At which strain along [111] under uniaxial stress does the birefringence of MgAl2O4 (spinel) reach -0.006, within 0.001? This is determined by calculations with r2SCAN+D3(BJ) in the unnamed plane-wave code. No settings other than -1.2, 0, +1.2 and +2.4 % were considered in the calculations.

The search is started at +2.4 %, where 0.013 is obtained. A value that was too high was obtained in the first run, which used one of the two extreme settings. The remaining candidates all lay on one side, and 0 % was taken next. The result was 0.000.

A straight line through the last two runs reaches the target at about −1.1 %. The nearest available setting is −1.2 %, which gives -0.006. This value lies within the tolerance, so the search was concluded after three runs.